I wanted to find the biaxial strain in the (0001) plane at which WMoTeS3 (P3m1) has a density of 7.27 g/cm³ (tolerance 0.01 g/cm³), so I ran VASP with PBE+D3(BJ) at several settings. The settings available to me are -0.8, 0, +0.8 and +1.6 %, and nothing in between.

At −0.8 %, the first result was 7.46 g/cm³.

The value so far was too high. Since stretching a crystal usually lowers its density, I knew which side to go to, and the next run at +0.8 % gave 7.27 g/cm³. That falls within the tolerance, so I did not need further runs. It took two runs in all.